The target here is a volume per atom of 13.26 Å³ for Ti2VSi3 (Amm2), accepted within 0.01 Å³. Runs at different values of the biaxial strain in the (010) plane are calculated with LDA in CP2K until one meets it. The set of settings for which runs can be carried out is fixed to -1, -0.5, 0, +0.5 and +1 %.

A first run is made at 0 %. It gives 13.33 Å³. A result that is too high can be corrected with a known relation, namely that stretching a crystal usually gives it more volume. Following it, the search continues at −1 %, which gives 13.20 Å³. From the last two runs, a linear estimate puts the target at about −0.54 %. The run is made at −0.5 %, the nearest available setting, and gives 13.26 Å³. This value matches 13.26 Å³ within the tolerance, which ends the search.